On the pressure required for a given mean nearest-neighbour distance of Ca (fcc)

The question considered here is which pressure gives Ca (fcc) a mean nearest-neighbour distance of 3.8281 Å, to within 0.0100 Å. It is answered with PBEsol calculations carried out in VASP 6.6.1. The set of settings at which calculations were possible is limited to 0, 1, 2 and 4 GPa.

The first calculation, at 0 GPa, gives 3.8566 Å. At this stage the result is too high. It is known that pressure usually brings the atoms closer together, and the search therefore moves to 1 GPa. This setting gives 3.7913 Å. The search ends without a suitable setting. Although 3.8281 Å lies between the results for 0 GPa and 1 GPa, which are adjacent among the available settings, both fall outside the tolerance. Of these, 0 GPa comes closest, giving 3.8566 Å, and a straight line between the two results would reach the target near 0.4 GPa.